**Cu5Pt (Cmmm): steering its transverse strain with the strain along [001] under uniaxial stress**

We look for the strain along [001] under uniaxial stress that gives Cu5Pt (Cmmm) a transverse strain of 0.575 %, within 0.090 %, using PET-OMAD-S calculations in UPET. The available runs cover -2, -1, +1 and +2 % and nothing in between.

The first run, at +1 %, gives −0.417 %. It is known that a crystal that is stretched in one direction usually shrinks across it. With the current value too low, the search moves to −1 % and obtains 0.413 %.

That step went the right way but not far enough, so the next run goes further, to −2 %. It gives 0.857 %. The search ends without a match. The target, 0.575 %, falls between the results for −2 % and −1 %, two adjacent settings, yet both miss it by more than the tolerance. The nearest result is 0.413 %, from −1 %. Drawing a straight line between the two results puts the target at roughly −1.4 %.

The table below lists every run described above, in the order in which it was made.

| strain (%) | transverse strain (%) |
|---|---|
| 1 | −0.417 |
| −1 | 0.413 |
| −2 | 0.857 |